At which pressure does the density of Ni2Pt3Si3Ge2 (Cmmm) reach 10.873 g/cm³, to within 0.050 g/cm³? Calculations with LDA in SIESTA answer this. Calculations are limited to 0, 4, 8 and 16 GPa.

The first run, at 16 GPa, gives 11.899 g/cm³.

The value so far is too high. Since pressure raises the density, the next setting is 8 GPa, on the side this points to. It gives 11.437 g/cm³.

On a linear estimate the target lies at about -1.8 GPa. The nearest setting that can be used is 0 GPa. It gives 10.874 g/cm³.

This is close enough, and the search ends.